We seek the biaxial strain in the (001) plane at which the in-plane stress of Cd3SbP (Pmm2) comes to -0.35 GPa, within 0.07 GPa. Each run is a calculation with PBEsol in VASP 6.6.1. Only the settings -1, -0.5, +0.5 and +1 % can be computed.

A first calculation at +0.5 % gives 0.35 GPa. The value so far is too high. It is known that more stretching needs more tensile stress. The next setting is therefore -0.5 %, on the side this points to. It gives -0.37 GPa. The result falls within the tolerance around the target. The search is complete after two runs. An interpolation between the runs places the exact value of -0.35 GPa near -0.472 %.